At which biaxial strain in the (0001) plane does the mean nearest-neighbour distance of Li4TaV2BiO12 (R3) come to 1.904 Å, within 0.001 Å? We find out with MACE-MPA-0 in MACE 0.3.16. Only a fixed set of settings is available: 0, +0.8, +1.6 and +2.4 %.

We start at +1.6 %. The result is 1.914 Å.

Our current result is too high. Because stretching a crystal usually moves its atoms apart, we choose +0.8 % next. That run gives 1.909 Å.

Fit a straight line to the last two points. It predicts the target at about 0.00 %. At 0 %, the nearest setting, we obtain 1.904 Å.

This lies within the tolerance of the target, so the search ends.